Here we search 8 crystals of space group Pm that contain phosphorus for one whose minimum direct gap comes to 1.798 eV within 0.030 eV. Calculations with MS2 in GPAW are run for one candidate at a time. Before these calculations, the structures had been relaxed with another method, PBE. For each candidate we already know the mean atomic mass, as the following table shows.

\begin{tabular}{lr}
\hline
candidate & mean atomic mass (u) \\
\hline
B4Sb2AsP & 49 \\
Ga4Sb2AsP & 79 \\
AlGa5As5P & 65 \\
Al3InAs2P2 & 51 \\
AlGa5As3P3 & 58 \\
Ga8As7P & 70 \\
Al8As7P & 48 \\
Al4PN3 & 23 \\
\hline
\end{tabular}

A useful guide here comes from earlier results for crystals of space group Pm that contain phosphorus. In these, a higher mean atomic mass is mostly found together with a smaller minimum direct gap, and we chose candidates accordingly. The calculation for Ga4Sb2AsP, the first candidate, gives 0.192 eV. We need to bring the value up, so the next crystal should have a lower mean atomic mass. We pick Al8As7P (48 u) and get 1.818 eV. So this is the crystal that was sought, and the search ends at this point.